This search looks for the biaxial strain in the (001) plane at which the mean nearest-neighbour distance of BAs (zinc blende) equals 2.068 Å within 0.003 Å. Each run is a PBE calculation in GPAW. Runs are possible at -3, -1.5, 0, +1.5 and +3 %, and at no settings outside this list.

My first run is at -3 % and gives 2.053 Å. At this point the result was too low. It is known that stretching a crystal usually moves its atoms apart, so the next run used -1.5 % and gave 2.068 Å. This result is close enough to the target of 2.068 Å, and I end the search after two runs.